The question is which of 12 crystals of four elements has a minimum direct gap equal to 0.197 eV to within 0.040 eV. Candidates are calculated one after another with SCAN, using VASP 6.6.1. Atomic positions and cell parameters were taken from a preceding rev-vdW-DF2 relaxation.

The mean atomic mass of each candidate is already known and is listed below.

| candidate | mean atomic mass (u) |
|---|---|
| Mg2CdSnS4 (Pmm2) | 51.00 |
| GeBiSbS4 (R3m) | 75.94 |
| TiZnPbO4 (I4mm) | 54.92 |
| GaGe2BiS5 (P3m1) | 64.92 |
| GeSb2Te3Se (Cm) | 111.13 |
| Ge2As2Te4S (R3m) | 93.06 |
| WMoTeSe3 (P3m1) | 107.38 |
| Mg2CdSnO4 (Pmm2) | 42.97 |
| GeSb2Te2Se2 (R3m) | 104.18 |
| GaGe2BiSe5 (P3m1) | 90.98 |
| SnPbNF (Amm2) | 89.73 |
| WMo2Se2S4 (P3m1) | 73.55 |

Among crystals of four elements, a higher mean atomic mass has mostly gone with a smaller minimum direct gap in earlier results. The next candidate is chosen on this basis. For SnPbNF, the first crystal calculated, the minimum direct gap comes out as 1.328 eV. The value is too high. GeSb2Te3Se, with its higher mean atomic mass of 111.13 u, is calculated next and yields 0.202 eV. This crystal meets the criterion, which concludes the search.